**Screening of crystals of four elements for a chosen value of the effective electron mass**

The aim is to find, among 10 crystals of four elements, one with an effective electron mass of 0.190 mₑ to within 0.030 mₑ. I compute the effective electron mass for one candidate at a time using r2SCAN in VASP 6.6.1. For the crystal structures, I relied on a prior relaxation performed with PBE.

From earlier calculations, I have the following values of minimum direct gap for the candidates.

```
candidate           minimum direct gap (eV)
Sc2Al3BN6 (P3m1)                      2.610
Mg2TiSnO6 (P4mm)                      3.155
Y2Al3BN6 (P3m1)                       2.015
Mg2HfTiO6 (P4/mmm)                    1.814
Sb4TeSeO4 (C2/m)                      0.375
CaZrSO2 (P4/mmm)                      3.064
Na2TaSbO6 (R-3)                       3.389
Sc2SiGeO7 (Cm)                        5.068
Sr2HfSi2O8 (P4bm)                     4.316
MgTa2SnO8 (Amm2)                      2.770
```

Since earlier results for crystals of four elements mostly pair a larger minimum direct gap with a larger effective electron mass, I use the minimum direct gap to pick which candidate to try. A first calculation for MgTa2SnO8 yields 1.076 mₑ. Too high. A crystal with a smaller minimum direct gap comes next, namely Sb4TeSeO4 at 0.375 eV, which gives 0.177 mₑ. This crystal matches the target of 0.190 mₑ within the tolerance, so it is the one I was looking for. The search took two runs.